### Locating the strain along [110] under uniaxial stress at which SrSnO3 (I4/mcm) attains a prescribed band gap

For SrSnO3 (I4/mcm), the aim is to find the strain along [110] under uniaxial stress at which the band gap comes to 2.027 eV within 0.010 eV. Calculations with PBEsol, carried out in VASP 6.6.1, settle the matter. Only the settings -3.6, -2.4, -1.2 and 0 % are open to calculation, which means that the value in question has to be located within this fixed set.

At −2.4 %, the starting point, the result is 1.969 eV. The value so far lies below the target, but one run alone does not reveal the direction in which to move, so a second is made at −1.2 %, giving 1.899 eV.

The last two runs, joined by a straight line, suggest that the target is reached at about −3.4 %. We therefore take −3.6 %, the nearest setting, and obtain 2.034 eV. This meets the target 2.027 eV within the tolerance, which concludes the search after three runs.